Using G0W0@HSE06 in VASP 6.6.1, calculate the band gap of 14 crystals that contain titanium one by one until one comes to 5.0 eV within 0.2 eV. All crystal structures had first been relaxed with HSE06. The mean atomic mass of each candidate is already known:

```json
[
  {"candidate": "TiO2", "structure": "P6_3/mmc", "mean atomic mass (u)": 27},
  {"candidate": "La2MgTiO6", "structure": "R-3", "mean atomic mass (u)": 45},
  {"candidate": "Sr2HfTiO6", "structure": "I4/m", "mean atomic mass (u)": 50},
  {"candidate": "Ti2SnPbO6", "structure": "I4mm", "mean atomic mass (u)": 52},
  {"candidate": "Ca2Ti2SO5", "structure": "Fmm2", "mean atomic mass (u)": 29},
  {"candidate": "CaTiO3", "structure": "I4/mcm", "mean atomic mass (u)": 27},
  {"candidate": "TiSiO4", "structure": "F-43m", "mean atomic mass (u)": 23},
  {"candidate": "TiPbS3", "structure": "P4mm", "mean atomic mass (u)": 70},
  {"candidate": "CaTiS3", "structure": "I4/mcm", "mean atomic mass (u)": 37},
  {"candidate": "Ca2Ti2S3O3", "structure": "Fmm2", "mean atomic mass (u)": 32},
  {"candidate": "Zr2TiSiO8", "structure": "Cmm2", "mean atomic mass (u)": 32},
  {"candidate": "TiSiO4", "structure": "P6_3mc", "mean atomic mass (u)": 23},
  {"candidate": "Zr2TiGeO8", "structure": "Cmm2", "mean atomic mass (u)": 36},
  {"candidate": "Ba2HfTiO6", "structure": "P4/mmm", "mean atomic mass (u)": 60}
]
```

Earlier results for crystals that contain titanium show that those with a higher mean atomic mass mostly have a smaller band gap. Used this to choose the next candidate.

Began with TiSiO4 (P6_3mc) and got 7.7 eV. Since the last result is too high, tried La2MgTiO6 (a higher mean atomic mass, 45 u) and got 5.8 eV. Linear estimate from the last two results: target near a mean atomic mass of 54 u. Closest remaining candidate is Ti2SnPbO6 (52 u). Result: 3.0 eV. From a linear estimate the target should lie at a mean atomic mass of about 47 u. The nearest candidate still untried is Sr2HfTiO6, at 50 u, which gives 4.9 eV. Match found: this is the crystal that was looked for. Search closed.